Target in-plane stress for CdZnS2 (P3m1), varying the biaxial strain in the (10-10) plane

Goal: find the biaxial strain in the (10-10) plane at which the in-plane stress of CdZnS2 (P3m1) reaches -4.047 GPa, within 0.300 GPa. Calculations with Stillinger-Weber in LAMMPS 22 Jul 2025 answer this. Possible settings: -2.4, -1.2, +1.2 and +2.4 % only.

Starting at +1.2 %: 1.636 GPa.

More stretching needs more tensile stress. With the current value too high, that points to -2.4 %, which gives -3.873 GPa. The search ends with this run, as the result lies within the tolerance.